Finding the strain along [001] under uniaxial stress that gives AlCu (C2/m) the mean nearest-neighbour distance I want

The aim is to locate the strain along [001] under uniaxial stress for which the mean nearest-neighbour distance of AlCu (C2/m) comes to 2.4555 Å within 0.0007 Å, using r2SCAN in VASP. Keep in mind that the available settings are limited to 0, +1.5, +3 and +4.5 %.

A first calculation at 0 % comes out at 2.4472 Å.

Because stretching a crystal usually moves its atoms apart, a result that is too low points toward +1.5 %. Running that setting gives 2.4558 Å.

That meets the target within the tolerance, so we can stop here.

If the value is to be 2.4555 Å exactly, interpolation between the runs gives about +1.45 %.